For ZrSnS4 (P2/m), the question is what pressure gives a lattice parameter b of 3.658 Å, within 0.001 Å. Runs at different settings were calculated in UPET with PET-MAD-S 1.6+D3(BJ). It should be kept in mind that runs are possible only at 0, 0.5, 1, 1.5 and 2 GPa.

The search starts at 0 GPa, where the result is 3.666 Å. The current result is too high. From physics it is known that pressure usually shortens the lattice parameters. Following this, the next run used 0.5 GPa and gave 3.658 Å. This result is close enough to the target of 3.658 Å, and the search stops after two runs.